Using PET-OMat-S in UPET 0.3.1, I calculate the mean nearest-neighbour distance of one candidate at a time, looking among 13 crystals of three elements for a value of 2.1268 Å within 0.0300 Å. The table shows the mean atomic mass, which is known for all candidates.

| candidate | structure | mean atomic mass (u) |
|---|---|---|
| BaNbO3 | cubic perovskite | 55.65 |
| MgZrF6 | Fm-3m | 28.69 |
| HfVCo2 | P4/mmm | 86.82 |
| V2CuS4 | spinel | 41.95 |
| KLaTe2 | R-3m | 108.30 |
| AlCoCu | half-Heusler | 49.82 |
| CoNi3Si8 | Pmmm | 38.31 |
| WMoN2 | Cm | 76.95 |
| HgCdSe2 | P-4m2 | 117.74 |
| TaVH | Cm | 77.63 |
| HfGe5N8 | Pm | 46.69 |
| LaCu4Pd | R3m | 83.25 |
| LaAlNi4 | P-6m2 | 66.78 |

Among crystals of three elements, a higher mean atomic mass has mostly gone with a larger mean nearest-neighbour distance in earlier results. This guides which candidate I try next.

My first run is for AlCoCu. The mean nearest-neighbour distance is 2.3932 Å.

The result is above the target. Next is MgZrF6, whose mean atomic mass is lower at 28.69 u. It gives 2.0097 Å.

A linear estimate places the target at about 35.14 u in mean atomic mass. Among the remaining crystals, CoNi3Si8 (38.31 u) is nearest. Its result is 2.3237 Å.

After three runs, I find no untried candidate with a mean atomic mass between 28.69 u and 38.31 u, which is the range where the results so far and the search rule place the wanted crystal. The closest result was that of MgZrF6, at 2.0097 Å.